The mean nearest-neighbour distance of crystals that contain hafnium and the search for a match

Calculations with r2SCAN+D3(BJ), run in VASP, are used here to find which of 11 crystals that contain hafnium has a mean nearest-neighbour distance of 2.64 Å, within a tolerance of 0.01 Å, testing one candidate at a time. We already know the mean atomic mass of all candidates. The table lists it.

| candidate | structure | mean atomic mass (u) |
|---|---|---|
| Hf3SnSe2S6 | C2/m | 83.7 |
| ZrHf2Se4S2 | Cm | 92.0 |
| HfTeSe | P6_3mc | 128.4 |
| ZrHfSn2S8 | Pm | 63.6 |
| HfSeS | P2/m | 96.5 |
| Zr2HfSe3S3 | P3m1 | 77.1 |
| ZrHfSnS6 | P3m1 | 64.5 |
| HfSn2Se5S | Cm | 93.6 |
| Hf3TiS8 | P2/m | 70.0 |
| Zr2HfTaSe8 | C2/m | 97.8 |
| Hf4Se3S5 | Cm | 92.6 |

In earlier results for crystals that contain hafnium, the mean atomic mass and the mean nearest-neighbour distance have mostly risen together, so that a higher mean atomic mass meant a larger mean nearest-neighbour distance. The search follows this trend. We start with HfTeSe. Its mean nearest-neighbour distance is 2.75 Å. The result is above the target. Turning to a crystal with a lower mean atomic mass, we pick Zr2HfTaSe8 (97.8 u) and get 2.65 Å. This result is within the tolerance, and so this crystal is the answer to the search.